# Screening crystals that contain indium for a target minimum direct gap

Using PBE0 in VASP, candidates from 14 crystals that contain indium are calculated in turn to find a minimum direct gap of 2.2 eV, within 0.1 eV. Structures were relaxed beforehand with PBEsol.

Candidates with their known mean atomic mass:

| candidate | structure | mean atomic mass (u) |
|---|---|---|
| Al3Ga2In2P7 | I-4m2 | 47.6 |
| AlInAsP | R3m | 61.9 |
| Ga3InSb4 | P-4m2 | 101.4 |
| In3AsP2 | I-4m2 | 80.2 |
| GaInAsP | R3m | 72.6 |
| AlInP2 | F-43m | 50.9 |
| YSc2InN4 | C2/m | 43.7 |
| Ga2InN3 | C222 | 49.4 |
| Sc2GaInO6 | P-6m2 | 37.0 |
| Sc2AlInN4 | P3m1 | 36.0 |
| ScInN2 | R-3m | 46.9 |
| Al5InP6 | P3m1 | 36.3 |
| InAs | zinc blende | 94.9 |
| InN | NiAs type | 64.4 |

Guide for the choice: in earlier results for crystals that contain indium, mean atomic mass and minimum direct gap mostly move in opposite directions, a higher mean atomic mass with a smaller minimum direct gap.

The search begins with Ga3InSb4, whose minimum direct gap is 1.4 eV. To raise the result, the next crystal has a lower mean atomic mass: InAs, at 94.9 u. Its calculation gives 1.1 eV. Against the rule of thumb, InAs moved the result away from the target. So the mean atomic mass is not the only factor. Searching on. Since the value is too low, GaInAsP is tried next for its lower mean atomic mass of 72.6 u. It gives 1.3 eV. Since the value is too low, AlInAsP is tried next for its lower mean atomic mass of 61.9 u. It gives 2.2 eV. Close enough to 2.2 eV, so this crystal is the one looked for.